**Determination of the strain along [100] under uniaxial stress at which Si2SnO6 (C2) attains a specified volume per atom**

The aim is a volume per atom of 14.865 Å³ (tolerance 0.006 Å³) for Si2SnO6 (C2), to be reached by adjusting the strain along [100] under uniaxial stress. All runs are carried out with LAMMPS 22 Jul 2025 at the rigid-ion Morse level. The available settings are restricted to -0.5, 0, +0.5 and +1 %.

At 0 %, a value of 14.829 Å³ is obtained. Because stretching a crystal usually gives it more volume, a value that is too low indicates on which side the search should continue. Accordingly, +0.5 % is tried next, and 14.861 Å³ is obtained. With this result inside the tolerance, the search is complete after two runs.